The task is to find, among 9 crystals that contain lithium, one whose band gap equals 1.484 eV to within 0.200 eV. Candidates are calculated one after another with PBE+D3(BJ), using Quantum ESPRESSO. The geometries were not optimised in these calculations but taken from an earlier relaxation with PBEsol. The mean atomic mass is already known for each candidate and is listed in the following table.

```json
[
  {"candidate": "NaLi2F3", "structure": "Immm", "mean atomic mass (u)": 15.64},
  {"candidate": "LiAu2", "structure": "Cmmm", "mean atomic mass (u)": 133.63},
  {"candidate": "Cs2LiGaCl6", "structure": "R-3m", "mean atomic mass (u)": 55.52},
  {"candidate": "Li2AlGaO4", "structure": "C2/m", "mean atomic mass (u)": 21.82},
  {"candidate": "Li3Ag3BrCl5", "structure": "P3m1", "mean atomic mass (u)": 50.13},
  {"candidate": "LiAl2Ag2", "structure": "P4/nmm", "mean atomic mass (u)": 55.33},
  {"candidate": "Li4MgGeO4", "structure": "C2/m", "mean atomic mass (u)": 18.87},
  {"candidate": "Li6In5Cd", "structure": "P3m1", "mean atomic mass (u)": 60.68},
  {"candidate": "Li2CdAg3", "structure": "P-3m1", "mean atomic mass (u)": 74.98}
]
```

For crystals that contain lithium, earlier work suggests a general tendency: where the mean atomic mass is higher, the band gap is mostly smaller. The search makes use of this. Beginning with Li2CdAg3, the band gap is found to be 0.000 eV. Since the value is too low, the next candidate should have a lower mean atomic mass. LiAl2Ag2, with 55.33 u, gives 0.000 eV. Too low, then. Moving to a lower mean atomic mass leads to Li2AlGaO4 (21.82 u), for which the calculation returns 4.845 eV. Linear estimation gives a mean atomic mass of about 45.07 u for the target. Among the candidates left, Li3Ag3BrCl5 lies nearest at 50.13 u, and its result is 1.563 eV. This is the crystal the search was meant to find, and it took four runs to reach it.